Which of the films with (100) faces has the wanted ionisation energy

The search covers 11 films with (100) faces. Goal: an ionisation energy of 4.903 eV, within 0.100 eV. Each candidate is run separately with LDA in GPAW 26.7.0. These calculations used structures already relaxed with PBEsol. The band gap of every candidate is known from earlier calculations and listed below.

| candidate | crystal structure | film | band gap (eV) |
|---|---|---|---|
| SnO2(100) | P4_2/mnm | 9.5 Å | 1.39 |
| KNa2H3S3(100) | – | 11 Å, K at the surface | 2.71 |
| AgBiTeO(100) | P4/nmm | 8.1 Å | 0.24 |
| Ga3InO6(100) | – | 12 Å, In at the surface | 2.10 |
| TaAlO4(100) | C2/m | 11.6 Å | 3.71 |
| TiO2(100) | C2/m | 11.7 Å | 2.78 |
| Ga2InP3(100) | Imm2 | 7.9 Å | 1.23 |
| LiSbBr2F2(100) | Pmn2_1 | 3.9 Å | 2.96 |
| CdPbS2(100) | Pmn2_1 | 5.8 Å | 0.68 |
| GaIn2P3(100) | I-4m2 | 4.0 Å | 1.41 |
| Na2LiH3S3(100) | – | 11 Å, Li at the surface | 2.78 |

The choice rests on earlier results for films with (100) faces. There, the ionisation energy is mostly higher where the band gap is larger.

Starting with GaIn2P3(100) gives 5.519 eV. To bring the value down, the next candidate has a smaller band gap: CdPbS2(100) (0.68 eV). It returns 5.246 eV. The last result is above the target, so the search moves to a smaller band gap. AgBiTeO(100), with 0.24 eV, gives 4.275 eV. The search ends without a match. Judging by the results so far and the rule behind the search, the wanted crystal should have a band gap between 0.24 eV and 0.68 eV. None of the untried candidates falls in that range. The closest result was that of CdPbS2(100), at 5.246 eV.